Searching among crystals of space group P3m1 for a chosen maximum zone-centre phonon frequency without LO shift

This study searches among 11 crystals of space group P3m1 for one with a maximum zone-centre phonon frequency without LO shift of 274.8 cm⁻¹, to within 20.0 cm⁻¹, calculating candidates one by one with SevenNet-0 in SevenNet. Previous calculations supply the bulk modulus of all candidates, as shown in the table below.

| candidate | bulk modulus (GPa) |
|---|---|
| Zn2TeSe | 46 |
| TiWC | 224 |
| AlCuAg | 106 |
| Li3LaAsP | 58 |
| MgZn5Cd2Te8 | 40 |
| Mg4HfGeO8 | 99 |
| Si5SnC6 | 186 |
| Cu2AgRu | 118 |
| ZrHfTiN3 | 270 |
| LuYO3 | 152 |
| In3SbAsP | 39 |

Among crystals of space group P3m1, a higher bulk modulus has mostly gone together with a higher maximum zone-centre phonon frequency without LO shift in earlier results, and the search uses this as a guide.

The first candidate is LuYO3, and its maximum zone-centre phonon frequency without LO shift comes out as 509.6 cm⁻¹. As the result exceeds the target, we turn to a crystal with a lower bulk modulus, namely Li3LaAsP (58 GPa), which yields 380.6 cm⁻¹. Since the last result is too high, In3SbAsP is chosen next for its lower bulk modulus of 39 GPa. The calculation gives 281.2 cm⁻¹. This is the crystal the search was looking for, so no further candidates need to be checked.